# Finding the pressure for a target volume per atom in LiAuO (Fddd)

This search concerns LiAuO (Fddd) and its volume per atom. The target is 11.76 Å³, with a tolerance of 0.10 Å³. The setting to vary is the pressure, and the runs use PBE in SIESTA. We can run calculations at the following settings only: 0, 5, 10, 15 and 20 GPa.

A first calculation at 0 GPa yields 13.37 Å³. At this point the value is too high. The relevant fact is that pressure lowers the volume per atom. This points to 5 GPa as the next setting. The run gives 12.58 Å³.

Drawing a straight line through the last two results gives about 10.2 GPa for the target. The nearest setting available is 10 GPa. It yields 11.96 Å³. The last step moved toward the target but fell short. So the next setting is 15 GPa, further along. The result is 11.46 Å³. Settings 10 GPa and 15 GPa sit next to each other in the range. Their results bracket the target of 11.76 Å³. Yet both are outside the tolerance. We report 10 GPa as the closest, with 11.96 Å³. A linear estimate between them gives about 12.0 GPa.

The following table collects every run described so far. The rows follow the order of the calculations.

| pressure (GPa) | volume per atom (Å³) |
|---|---|
| 0 | 13.37 |
| 5 | 12.58 |
| 10 | 11.96 |
| 15 | 11.46 |